# Finding a crystal with a set formation energy among crystals of four elements

There are 13 candidates, all crystals of four elements. The goal is a formation energy of -2.00 eV/atom, with a tolerance of 0.10 eV/atom. Calculations use r2SCAN in GPAW, one crystal at a time.

Each candidate's mean atomic mass is listed below. No calculation is needed for it.

```
candidate    structure  mean atomic mass (u)
Hf2TiSiO8           Pm                    47
ZrTiSn2O6         Pmm2                    47
Zn3Cd3Te4S2         Pm                    92
Ta2CrMoP4         P3m1                    79
ZnInBiTe           R3m                   129
Ca2Mg4Bi3P        P3m1                    84
SrZr2PbO6         Amm2                    57
HfIn2CdO6        P-6m2                    62
Ta4NbW3C4           Pm                   118
HfNiIrSi2         Cccm                    97
SnPbTeS           Pmmn                   121
BaCaRu2O6        I-42m                    48
Pb6Te3Se2S          Cm                   151
```

For crystals of four elements, mean atomic mass and formation energy tend to rise together. Earlier results show a higher mean atomic mass mostly paired with a higher formation energy. This steers the choice.

The search starts with SrZr2PbO6. The result is -3.14 eV/atom. That is too low. The next candidate has a higher mean atomic mass: HfNiIrSi2, at 97 u. It gives -0.82 eV/atom. Fitting a straight line to the last two points gives a mean atomic mass of about 77 u. Ta2CrMoP4, at 79 u, is the nearest match left. It yields -0.74 eV/atom. Against expectation, Ta2CrMoP4 moved the result away from the target. The mean atomic mass does not explain everything. Since the value is too high, the next candidate should have a lower mean atomic mass. We chose HfIn2CdO6, with 62 u, and found -1.99 eV/atom. This is the crystal that was looked for. The search took four runs.